We search for the biaxial strain in the (001) plane that brings the minimum direct gap of SrTiO3 (cubic perovskite) to 2.090 eV within 0.006 eV, using LDA (VWN) in FLEUR. We take the crystal structures as relaxed with PBEsol and do not relax them again. Runs are available at 0, +1, +2 and +3 % and at no other setting.

The first run, at 0 %, gives 2.135 eV. With the first run at an end setting already too high, the search continues in the one direction left open. It tries +2 % and obtains 2.048 eV. The linear estimate from the last two runs points to about +1.0 %, so we run at +1 %, the closest available setting. It yields 2.090 eV. The result lies within the tolerance, which ends the search after three runs.